For MgZnO2 (P3m1), the strain along [0001] under uniaxial stress is varied until the uniaxial stress comes within 0.20 GPa of 0.98 GPa, with each setting calculated in SIESTA at the PBE level. The available settings are limited to -2, -1, +1 and +2 %, and no runs are possible at other values.

The initial setting is -2 %, for which the calculation gives -1.54 GPa. The value obtained so far is too low. Since more stretching needs more tensile stress, the next run is made with +1 %, which gives 1.09 GPa. The search therefore ends, the target of 0.98 GPa having been reached within the tolerance after two runs. The setting at which exactly 0.98 GPa would be reached is estimated at about +0.87 % by interpolating between the runs.